### Searching crystals of space group Pmm2 for a wanted minimum direct gap

The question here is which of 12 crystals of space group Pmm2 reaches a minimum direct gap of 2.65 eV, give or take 0.10 eV. We calculated the minimum direct gap one candidate at a time, using r2SCAN in VASP 6.6.1. Earlier calculations give us the mean nearest-neighbour distance of each candidate, listed in the following table.

\begin{tabular}{lr}
\hline
candidate & mean nearest-neighbour distance (Å) \\
\hline
Ba2TaBiO6 & 2.1316 \\
KLaHf2O6 & 2.1831 \\
AlGaTeS2 & 2.3436 \\
ScTaPb2O6 & 2.0498 \\
CaMgAsBr & 2.6803 \\
Mg3HgSe2S2 & 2.5025 \\
CdPbTeSe & 2.8003 \\
CaMgAsI & 2.7324 \\
Zn3HgTe2Se2 & 2.5538 \\
AlGa3As3P & 2.4242 \\
Zr3HfO8 & 2.0679 \\
KLuZr2O6 & 2.0968 \\
\hline
\end{tabular}

For crystals of space group Pmm2, a larger mean nearest-neighbour distance usually goes along with a smaller minimum direct gap, based on earlier results. This helped us choose the next candidate.

The first candidate is CdPbTeSe, and its minimum direct gap comes out as 1.67 eV. Since this is too low, the next candidate should have a smaller mean nearest-neighbour distance. We chose Zn3HgTe2Se2 (2.5538 Å) and got 0.71 eV. With Zn3HgTe2Se2 the value moved the wrong way, even though the rule of thumb said otherwise. The mean nearest-neighbour distance alone does not settle it, so we went on. Since the result falls short of the target, the next candidate is chosen with a smaller mean nearest-neighbour distance. This is Ba2TaBiO6, with a mean nearest-neighbour distance of 2.1316 Å, and its calculation yields 2.68 eV. Since this is within the tolerance of the target, we can stop here.